Using PBEsol in PySCF, we search for the biaxial strain in the (001) plane at which the band gap of B2SbAs (P-4m2) equals 0.453 eV within 0.010 eV. Keep in mind that runs exist for -2.25, -1.5, -0.75 and 0 % only.

Our first run is at 0 %. The result is 0.741 eV.

Our first run sat at the end of the range of settings, and its value came out too high. Only settings on one side remain, so we try −0.75 % next, which gives 0.646 eV.

Drawing a straight line through the last two results, we expect the target at about −2.27 %. We run at the closest available setting, −2.25 %, and get 0.452 eV.

The result is within the tolerance, and the search is finished after three runs.